This section determines the share of In replaced by Y at which Ga3InN4 (Pm) has a lattice parameter b of 3.2999 Å, within 0.0030 Å, using PET-OMat-S in UPET. Runs are restricted to 0, 33.3, 66.7 and 100 %, and no intermediate settings can be computed.

At 100 %, the first run gives 3.3669 Å. Because the opening run already used the outermost setting and came out too high, the search could move in one direction only. The next run used 66.7 %, with the result 3.3347 Å. According to a straight line through the last two runs, about 31 % should meet the target. The run at 33.3 %, the closest setting, gives 3.3123 Å. Drawing a straight line through the last two results puts the target near 15 %, so the next run is at 0 %. It gives 3.2994 Å. The target of 3.2999 Å is met within the tolerance, and no further runs are needed.